The search looked for an ionisation energy of 6.558 eV, within 0.200 eV, among 13 films with (100) faces. Each candidate was calculated in turn in VASP at the PW91 level. The geometries used here came from an earlier relaxation with PBEsol.

Values of band gap from earlier calculations were available for all candidates and are given below.

| candidate | crystal structure | film | band gap (eV) |
|---|---|---|---|
| SiO2(100) | P4_12_12 | 7.6 Å | 5.5 |
| ZrHfO4(100) | P2_1 | 10.1 Å | 3.4 |
| Si3C(100) | Pmn2_1 | 10.0 Å | 0.5 |
| ZrO2(100) | Pca2_1 | 5.3 Å | 3.8 |
| GaIn2As3(100) | I-4m2 | 4.2 Å | 1.1 |
| In3SbP2(100) | I-4m2 | 8.6 Å | 0.7 |
| MgHg2SeS2(100) | I-4m2 | 4.2 Å | 1.5 |
| Sc2O3(100) | C2/m | 22.6 Å | 3.8 |
| ZrTiO4(100) | Pmma | 9.7 Å | 2.2 |
| Ba2CaB2O6(100) | C2/m | 12.6 Å | 3.0 |
| AlB2N3(100) | I-4m2 | 5.4 Å | 2.0 |
| TiO2(100) | rutile | 6.9 Å | 2.1 |
| Sc2AlN3(100) | Cmc2_1 | 5.3 Å | 0.8 |

The choice of candidates followed earlier results for films with (100) faces, in which a larger band gap mostly came with a higher ionisation energy.

First, GaIn2As3(100) was taken, giving an ionisation energy of 5.073 eV. Since the value fell short of the target, the next candidate was ZrTiO4(100), with a larger band gap of 2.2 eV. Its result was 6.484 eV. The search ended here, since this was the crystal that had been sought.